**Crystals of three elements: looking for a given mean nearest-neighbour distance**

We are looking for a crystal among 13 crystals of three elements whose mean nearest-neighbour distance is 2.2476 Å, give or take 0.0300 Å. Each candidate is calculated separately with MACE-MPA-0 in MACE. The table below lists the mean atomic mass of each candidate, which is already known.

```
candidate	structure	mean atomic mass (u)
Mg2In2O5	P6_3/mmc	39.80
GaCuTe2	R-3m	97.12
MgCd2O3	Cmc2_1	49.52
BaPbO2	R-3m	94.13
TiRuSi2	Pmn2_1	51.28
Fe2CoNi	Cmmm	57.33
Si2Ge5C	P3m1	53.92
HfV2N3	I4/mmm	53.73
MgCu4O5	I-4	35.85
Al3PN2	Cmc2_1	23.32
SrMg2Bi2	P-3m1	110.84
ScIn3O6	Pc	48.54
HfMoN2	Pmmn	75.61
```

Earlier results for crystals of three elements show that those with a higher mean atomic mass mostly have a larger mean nearest-neighbour distance. We use this to guide the choice.

We start with MgCu4O5, which gives 1.9649 Å. The value is below the target, so we go to a higher mean atomic mass. Si2Ge5C, with 53.92 u, gives 2.2522 Å. With this result, the crystal we were after has been found.